I wanted to know at which strain along [110] under uniaxial stress the mean nearest-neighbour distance of LaCuSO (P4/nmm) would come to 2.381 Å, within 0.001 Å. This was worked out with PET-MAD-S 1.6 calculations in UPET. Calculations could be done only for the settings -3, -1.5, 0, +1.5 and +3 %, and no values between or beyond these were available.

The first run, at 0 %, gave 2.377 Å.

At this point the value was too low. From physics, stretching a crystal usually moves its atoms apart. Following this, +1.5 % was run next and gave 2.381 Å.

As this was close enough to 2.381 Å, the search was finished.